It is asked which of 11 films that contain tin has a work function of 4.27 eV, within 0.03 eV. The work function is calculated with LDA in VASP 6.6.1 for one candidate at a time. The mean nearest-neighbour distance of each candidate is known from earlier calculations and is listed in the table below.

| candidate | crystal structure | film | mean nearest-neighbour distance (Å) |
|---|---|---|---|
| Mn5Ga3Sn2(110) | – | 9 Å, Sn at the surface | 2.542 |
| MgSn(100) | – | 11 Å, Mg at the surface | 2.904 |
| PtSn2(111) | fluorite | 3.8 Å | 2.745 |
| NiSnSb2(11-20) | R3m | 6.3 Å | 2.562 |
| CuAuSn2(010) | Pnnm | 7.2 Å | 2.617 |
| Mg2CdSn3(100) | – | 11 Å, Cd at the surface | 2.896 |
| YSn3(111) | Cu3Au type | 10.6 Å | 3.109 |
| Ag3Sn(100) | Pmmn | 9.5 Å | 2.866 |
| MoSnO4(100) | Cmmm | 6.6 Å | 1.966 |
| Mg5Al6Sn4(11-20) | – | 7 Å, Sn at the surface | 2.828 |
| AgAuSiSn(10-10) | – | 7 Å, Si at the surface | 2.596 |

For films that contain tin, a larger mean nearest-neighbour distance has mostly been found to go with a smaller work function in earlier results, and the choice of the next candidate is guided accordingly.

For the first candidate, MoSnO4(100), the calculation gives 4.78 eV.

A crystal with a larger mean nearest-neighbour distance is needed because the last value is too high. The choice falls on Mn5Ga3Sn2(110) (mean nearest-neighbour distance 2.542 Å), which gives 4.38 eV.

A straight line through the last two points meets the target at a mean nearest-neighbour distance of about 2.700 Å. The candidate nearest to this among those left is PtSn2(111) (2.745 Å), which gives 4.28 eV.

This crystal meets the target of 4.27 eV within the tolerance and is thus the one that was sought. The search required three runs.